**Memo: thickness of a film with (11-20) faces needed to reach a target electron affinity for LiAlO2 (R-3m)**

To find the thickness of a film with (11-20) faces that brings the electron affinity of LiAlO2 (R-3m) to 2.26 eV (within 0.02 eV), a series of PBE calculations was run in GPAW 26.7.0. Structures used here had been relaxed beforehand with PBEsol. Runs are available only at 4.2, 5.6, 7 and 8.4 Å.

Run 1 was made at 7 Å and gave 2.32 eV. Since the value is too high and the direction is not yet known, a second run was made at 4.2 Å. It gives 2.68 eV. Reversing direction to 8.4 Å yields 2.25 eV. The result meets the target (2.26 eV) within tolerance. Search complete.